# Finding the strain along a shortest lattice vector under uniaxial stress that gives GeBi2Te4 (single layer) a chosen electron affinity

The task here is to find the strain along a shortest lattice vector under uniaxial stress that brings the electron affinity of GeBi2Te4 (single layer) to 4.128 eV, with a tolerance of 0.010 eV. The answer comes from calculations with PW91 using Quantum ESPRESSO. The crystal structures were relaxed beforehand with PBEsol, a different method from the one used for these values. Calculations are available only at the following settings: -1, 0, +1 and +2 %.

We start at 0 % and obtain 4.178 eV.

The value is too high. Since one run cannot tell us in which direction to move, we try a second setting, +1 %, and obtain 4.246 eV.

A linear estimate from the last two runs puts the target at about -0.7 %. The nearest setting we can use is -1 %, and it gives 4.130 eV.

This is within the tolerance of the target, so the search ends here.